# Looking through crystals that contain aluminium for a crystal of the right Young's modulus

The task is to pick, from 11 crystals that contain aluminium, a crystal whose Young's modulus is 155 GPa, within 7 GPa. The Young's modulus is computed with PBEsol in VASP, one candidate after another.

For each candidate we already have the formation energy from earlier calculations:

| candidate | structure | formation energy (eV/atom) |
|---|---|---|
| AlGaAu | half-Heusler | -0.351 |
| Al4Sb2AsP | P-42m | -0.256 |
| Al2Ga2InAs5 | Imm2 | -0.325 |
| Al3NiIrRu | P4mm | -0.788 |
| Al3Ir | Cu3Au type | -0.482 |
| Sc3Al2InN6 | P31m | -1.360 |
| Al3CuAs2Se2 | P-4m2 | -0.509 |
| TiAl3 | Cu3Au type | -0.383 |
| Al2Ga3InN6 | P31m | -0.816 |
| Al2PN | P-4m2 | -0.761 |
| GaAlAs2 | Cm | -0.364 |

Earlier results show that, for crystals that contain aluminium, those with a higher formation energy mostly have a lower Young's modulus. The choice of candidates follows this.

For the first calculation I took GaAlAs2. The result is 101 GPa. That is too low, so the next candidate should have a lower formation energy: Al3CuAs2Se2, with -0.509 eV/atom. It gives 87 GPa. Al3CuAs2Se2 does not follow the rule of thumb: its result is further from the target. So other factors besides the formation energy play a role. Since the result is too low, I moved to a crystal with a lower formation energy, namely Al2Ga3InN6 (-0.816 eV/atom), which gives 254 GPa. The linear estimate from the last two results is a formation energy of roughly -0.634 eV/atom. Al2PN, with -0.761 eV/atom, is the closest of those left, and its result is 154 GPa. With this result the crystal counts as a match for 155 GPa, and no further candidates need to be checked.